## Matching a set band gap across crystals of three elements

The question is which of 8 crystals of three elements has a band gap of 2.210 eV, within 0.200 eV. The band gap is calculated for one candidate at a time with HSE06 in VASP.

Earlier calculations provide the volume per atom for all candidates. The table gives them.

| candidate | structure | volume per atom (Å³) |
|---|---|---|
| PNO | Cc | 12.775 |
| ScAuO2 | R-3m | 13.907 |
| LuGaO3 | cubic perovskite | 10.787 |
| CaSiO3 | cubic perovskite | 9.099 |
| CuSbS2 | Pnma | 20.955 |
| GaAgTe2 | I-42d | 30.847 |
| Mn3BeSe4 | P-43m | 23.744 |
| AgSbS2 | Pnma | 23.956 |

This search draws on earlier results for crystals of three elements. In those, the band gap was mostly smaller when the volume per atom was larger. The next candidate is chosen accordingly.

The search starts with CaSiO3. The result is 5.830 eV.

The target is lower. Hence Mn3BeSe4 is tried, whose volume per atom is larger at 23.744 Å³. Its value is 2.189 eV.

This crystal is the one that was looked for.